Finding the biaxial strain in the (0001) plane at which SiC (P6_3mc) reaches a wanted in-plane stress

The task is to find the biaxial strain in the (0001) plane that brings the in-plane stress of SiC (P6_3mc) to 8.4 GPa within 0.9 GPa. I use Tersoff in LAMMPS for each run. Only the following settings can be computed: -1.5, -0.75, +0.75 and +1.5 %.

A first run at −0.75 % yields −4.6 GPa.

+1.5 % is the next setting I try, because the value is too low and more stretching needs more tensile stress. It yields 8.4 GPa. The result lies within the tolerance, and I end the search.